We look for the pressure that brings the volume per atom of TaNbSe5 (Amm2) to 28.47 Å³, allowing a deviation of 0.04 Å³. Each run uses PBE in SIESTA 5.4.2. Runs are possible at 0, 0.5, 1 and 1.5 GPa and at no other setting.

A first run is made at 0.5 GPa, and it gives 28.93 Å³. The value so far is too high. Since pressure lowers the volume per atom, the next setting to try is 1 GPa, which gives 28.70 Å³. A linear estimate based on the last two runs gives about 1.50 GPa. Running at the nearest setting, 1.5 GPa, yields 28.47 Å³. No more runs are needed, since this result is within the tolerance of the target.